At which pressure does the volume per atom of ScInN2 (R-3m) reach 11.566 Å³, within 0.020 Å³? I ran r2SCAN calculations in the unnamed plane-wave code to find out. For this check, the available settings are 0, 2, 4, 6 and 8 GPa, so the answer has to come from one of those.

Starting at 0 GPa gives 11.995 Å³. The value so far is too high. Since pressure lowers the volume per atom, the next run goes to 2 GPa, which gives 11.878 Å³. The last two runs, joined by a straight line, hit the target at roughly 7.3 GPa. 8 GPa is the nearest setting I can use, and it gives 11.560 Å³. Good enough. The search ends here, after three runs in total.